I wanted to find the pressure at which Cr5Te8 (P-3m1) had a volume per atom of 25.6 Å³, to within 0.1 Å³, and ran MACE-MPA-0 calculations in MACE 0.3.16 to find it. I was limited to runs at 0, 0.5, 1 and 2 GPa, so no intermediate settings were tried.

The starting point was 0 GPa, and the run there gave 25.9 Å³.

Since pressure lowers the volume per atom and the current value was too high, the next run went to 1 GPa. That run gave 25.3 Å³.

Drawing a straight line through the last two results put the target at roughly 0.50 GPa, so I ran the closest available setting, 0.5 GPa. It gave 25.6 Å³.

So the answer was 0.5 GPa, where the value came out at 25.6 Å³. In total the search needed three runs.